### The lattice parameter a of InAgO2 (R-3m) as a function of pressure

For InAgO2 (R-3m), the pressure is sought at which the lattice parameter a equals 3.2716 Å within a tolerance of 0.0090 Å. The lattice parameter a is calculated with PBEsol using Quantum ESPRESSO 7.5. Calculations are available only at 0, 5, 10 and 20 GPa.

The first run, at 20 GPa, gives 3.0902 Å. Pressure usually shortens the lattice parameters, as is known. As the value so far is too low, the search continues with 10 GPa, which produces 3.1712 Å. A straight line through the last two runs reaches the target at about -2.4 GPa. The nearest available setting lies at 0 GPa, where the result is 3.2746 Å. The value is thus close enough to the target of 3.2716 Å, and the search concludes.

For reference, all runs are collected in the table below in chronological order.

```
pressure (GPa)	a (Å)
20	3.0902
10	3.1712
0	3.2746
```